Calculations with PET-OMat-S in UPET were run on one candidate at a time to find which of 15 crystals that contain aluminium had an estimated Vickers hardness of 7.51 GPa, within 0.40 GPa. Earlier calculations had already given formation energy for every candidate. These values are listed below.

| candidate | formation energy (eV/atom) |
|---|---|
| AlIn2Sb3 (I-4m2) | −0.11 |
| AlGa3SbAs3 (Pm) | −0.29 |
| Al2GaInSb4 (P1) | −0.13 |
| Al2GaIn3N6 (P31m) | −0.45 |
| Al4As3P (Pmm2) | −0.51 |
| Al2InB5N8 (I-4m2) | −0.63 |
| Al4In4Sb5As3 (Pmm2) | −0.18 |
| AlGa2InSb3As (Cm) | −0.16 |
| GaAlP2 (P-4m2) | −0.52 |
| Al2Ga2InN5 (R3m) | −0.71 |
| Al4In2AsP5 (P3m1) | −0.45 |
| AlGa2SbP2 (I-4m2) | −0.34 |
| Al2PN (R3m) | −0.70 |
| AlGaInSb3 (Pmm2) | −0.12 |
| AlGaInSb3 (Cc) | −0.13 |

In earlier results for crystals that contain aluminium, a lower estimated Vickers hardness was mostly found where the formation energy was higher. This trend guided the search.

Al2GaInSb4 was calculated first and gave 3.73 GPa. Since the last result fell short of the target, AlGa3SbAs3 was tried next, as its formation energy of −0.29 eV/atom was lower. It gave 5.32 GPa. A straight line through the last two results gave about −0.51 eV/atom for the formation energy at the target. The candidate left closest to this was Al4As3P, at −0.51 eV/atom, and it gave 6.20 GPa. The result was below the target, so the next candidate had a lower formation energy. This was GaAlP2 (−0.52 eV/atom), which gave 7.31 GPa. This crystal was accepted as the one sought, which ended the search.